Which of these 12 crystals of two elements has a transverse speed of sound of 4.0 km/s, within 0.1 km/s? To find out, I calculate the transverse speed of sound for one candidate at a time with PBEsol in VASP. Earlier calculations give the mean nearest-neighbour distance for every candidate, as follows:

```
candidate           mean nearest-neighbour distance (Å)
TaV2 (cubic Laves)                                2.637
SiGe (R-3m)                                       2.372
Hf2Hg (I4/mmm)                                    3.017
GaN (wurtzite)                                    1.945
Au3Pt (Cu3Au type)                                2.856
HfAl (P4/mmm)                                     2.948
TeO3 (R-3c)                                       1.935
FeO (I4/mmm)                                      2.075
AlPb3 (Cu3Au type)                                3.391
MnZn2 (P4/mmm)                                    2.509
Pt3Ir (Cu3Au type)                                2.754
ScAg4 (I4/m)                                      2.881
```

The choice was guided by earlier results for crystals of two elements, where those with a larger mean nearest-neighbour distance mostly had a lower transverse speed of sound.

The first calculation, for Hf2Hg, gave 1.8 km/s. Since the result is below the target, I moved to a smaller mean nearest-neighbour distance and took FeO (2.075 Å), which gave 2.5 km/s. Too low, so the search moved to a smaller mean nearest-neighbour distance. The next candidate, TeO3 with 1.935 Å, gave 4.0 km/s. That matches the target of 4.0 km/s within the tolerance, so this is the crystal I was looking for. It took three runs to find it.